At which share of Na replaced by Li does the maximum zone-centre vibration frequency of Na2O (antifluorite) come to 731.0 cm⁻¹, within 20.0 cm⁻¹? We settle this by calculations with PBEsol in VASP. Calculations are available only at the following settings: 0, 25, 50, 87.5 and 100 %.

Starting at 25 %, the result is 400.4 cm⁻¹. That falls short of the target. To learn which direction helps, we make a second run at 50 %, which gives 471.4 cm⁻¹. That moved in the right direction without reaching the target. A run further on, at 100 %, gives 728.4 cm⁻¹. That is close enough to the target of 731.0 cm⁻¹, and the search stops.

For reference, all of the runs discussed so far are collected in the following table in the order in which they were made.

| share replaced (%) | max. vibration at Γ (cm⁻¹) |
|---|---|
| 25 | 400.4 |
| 50 | 471.4 |
| 100 | 728.4 |